At which biaxial strain in the (001) plane does the strain normal to the plane of AlIn4Sb3P2 (Imm2) reach -0.544 %? We allow a tolerance of 0.100 % and find the answer with PBEsol calculations in VASP. We cannot choose any setting we like here. The only ones we can run are -1, -0.5, +0.5 and +1 %.

We begin at -0.5 %. This first run gives 0.568 %.

At this point the result is too high. Here a basic fact helps us: a crystal that is stretched in a plane usually gets thinner across it. Following it, we choose +1 % for the next run and obtain -1.154 %.

If we draw a straight line through the last two results, it meets the target at roughly +0.47 %. We take the closest available setting, +0.5 %, and get -0.574 %.

This meets the target: at +0.5 %, the value is -0.574 %, close enough to -0.544 %. That took three runs.